Target for this search: a band gap of 1.0 eV, within 0.2 eV, among 10 crystals that contain hydrogen. Candidates are calculated in turn with LAK in VASP. As input, the calculations used structures previously relaxed with r2SCAN. The table gives the known mean atomic mass of every candidate.

| candidate | structure | mean atomic mass (u) |
|---|---|---|
| AlHO2 | Pmn2_1 | 15 |
| K2Na2H4SeS3 | Cm | 25 |
| GaHO2 | Pmn2_1 | 26 |
| CaMgHN | C2 | 20 |
| CaGaGeH | P3m1 | 46 |
| NaHSO4 | P2_1/c | 17 |
| FeHO2 | Cmcm | 22 |
| Li4HN | I4_1/a | 7 |
| BaGa2H2 | P-3m1 | 56 |
| Sr2H3Se6N | P-62m | 56 |

Guiding the choice is a rule from earlier results for crystals that contain hydrogen: as mean atomic mass rises, band gap mostly falls. A first calculation on Sr2H3Se6N yields 0.2 eV. The value lies below the target. A candidate with a lower mean atomic mass is needed. CaGaGeH, at 46 u, gives 0.8 eV. With this result the crystal that was looked for has been found.